## AlRh (CsCl type): thickness of a film with (110) faces required for a given mean nearest-neighbour distance

The thickness of a film with (110) faces is sought at which the mean nearest-neighbour distance of AlRh (CsCl type) comes to 2.5606 Å, within 0.0005 Å. The mean nearest-neighbour distance is calculated with PBE in GPAW 26.7.0. Runs can be made only at 6.4, 8.5, 10.6 and 12.7 Å.

First result, at 6.4 Å, is 2.5732 Å. Since the first run already sat at an end of the range and came out too high, every remaining candidate lies on one side of it. Next: 8.5 Å. Result: 2.5621 Å.

The last step went the right way but not far enough, so 12.7 Å, further on, is next. It gives 2.5604 Å. The target is 2.5606 Å, and this result is within the tolerance. Total: three runs.

All runs described above are listed below in the order in which they were made.

| thickness (Å) | mean nearest-neighbour distance (Å) |
|---|---|
| 6.4 | 2.5732 |
| 8.5 | 2.5621 |
| 12.7 | 2.5604 |